## Identification of a crystal with a given density among crystals of space group P1

The question considered here is which of 9 crystals of space group P1 has a density of 5.46 g/cm³, within 0.20 g/cm³. The density is calculated for one candidate at a time with MACE-MPA-0 in MACE. The mean atomic mass is already known for each candidate and is listed below:

```
candidate,mean atomic mass (u)
Al4Ga4Si3GeO20,27.0
Li2Ga2SiGe3O12,29.6
Li2In2SiGe3O12,34.1
Li4GeSn3N4O4,36.0
Si3GeC2S2O2,27.7
Li2Al2SiGe3O12,25.3
AlInP6O18,23.7
ZrHf2TiO8,52.0
Bi6Sb2AsPCl2O8,90.1
```

The choice follows a trend seen in earlier results for crystals of space group P1, in which a higher mean atomic mass mostly goes with a higher density. For AlInP6O18, the first candidate, the calculation yields 3.01 g/cm³. As the result falls short of the target, the next candidate should have a higher mean atomic mass. ZrHf2TiO8, with 52.0 u, gives 7.44 g/cm³. Drawing a straight line through the last two points, one expects the target at a mean atomic mass of roughly 39.4 u. Li4GeSn3N4O4, with 36.0 u, lies nearest to this and yields 4.61 g/cm³. The search is concluded with a negative result. According to the results so far and the rule applied, the mean atomic mass of the sought crystal ought to lie in the interval from 36.0 u to 52.0 u. Every untried candidate lies outside it. The closest value recorded is 4.61 g/cm³, for Li4GeSn3N4O4.